Target: a band gap of 1.45 eV, within 0.10 eV, among 8 crystals that contain hydrogen. Each candidate is calculated in turn with r2SCAN+D3(BJ) in the unnamed plane-wave code. Earlier calculations give the volume per atom for every candidate, as listed below.

```
candidate        volume per atom (Å³)
H3C4S2NO (P-1)                   12.2
H8C9O (P2_1/c)                    8.7
Te2H3C4NO (P-1)                  14.5
H2C6S2I2O (P-1)                  16.9
H8SeC9 (P2_1/c)                  10.3
HC (Pbca)                         9.3
H3Se2C4NO (P-1)                  13.1
H8C9S (P2_1/c)                    9.8
```

Among crystals that contain hydrogen, a larger volume per atom has mostly gone with a smaller band gap in earlier results, and the search uses this as a guide. First up is H3Se2C4NO, at 0.84 eV. Since the result falls short, H3C4S2NO is chosen for its smaller volume per atom of 12.2 Å³. Result: 1.29 eV. Next, H8SeC9, picked for its smaller volume per atom of 10.3 Å³ because the last value was too low. It returns 2.70 eV. Search status: closed without a match. Based on the results so far and the rule guiding the search, the wanted crystal should have a volume per atom between 10.3 Å³ and 12.2 Å³. None of the untried candidates falls in that range. The closest result was that of H3C4S2NO, at 1.29 eV.